At what biaxial strain in the (0001) plane is the band gap of CuHClF (R3m) equal to 1.176 eV, within 0.006 eV? We settle this with PBE+D3(BJ) calculations in the unnamed code. Keep in mind that the runs are limited to -1, 0, +1 and +2 %.

The first run, at 0 %, gives 1.135 eV.

This lies below the target. To see which way the value moves, we run at +2 % as well and get 1.055 eV.

A straight line through the last two runs reaches the target at about -1.0 %. The nearest available setting is -1 %, and it gives 1.173 eV.

That is within the tolerance, so the search ends here after three runs.